Using WC in SIESTA 5.4.2, we calculate the effective electron mass of 14 crystals that contain silicon one by one until one reaches 2.37 mₑ, within 0.09 mₑ.

The following table collects the band gap of the candidates from earlier calculations.

| candidate | band gap (eV) |
|---|---|
| ZrSiC2 (P3m1) | 0.845 |
| Mg2TiSiO6 (Cm) | 2.092 |
| ZnSiO3 (R32) | 3.317 |
| Zr3Si3N8 (R-3m) | 0.942 |
| In4SiO8 (C2/m) | 0.926 |
| SiGeSn2O8 (Pmmm) | 0.480 |
| Sc2SiGeO7 (Cm) | 4.484 |
| Si3Ge3N8 (Pm) | 3.116 |
| MgSiAs2 (I-42d) | 1.236 |
| Cu4SiCO6 (C2) | 1.543 |
| Mg8SiGe3 (Pm-3m) | 0.350 |
| Al2SiGeO7 (Cm) | 3.443 |
| MgSiO3 (R32) | 4.790 |
| MgHgSi2S5O (P1) | 0.734 |

To choose among the candidates, we use what earlier results for crystals that contain silicon show: a larger band gap mostly comes with a larger effective electron mass. The first candidate is SiGeSn2O8, with an effective electron mass of 0.18 mₑ. Because this is too low, we try Sc2SiGeO7, which has a larger band gap (4.484 eV), and obtain 2.36 mₑ. That is within the tolerance of the target, and this crystal is the one we wanted.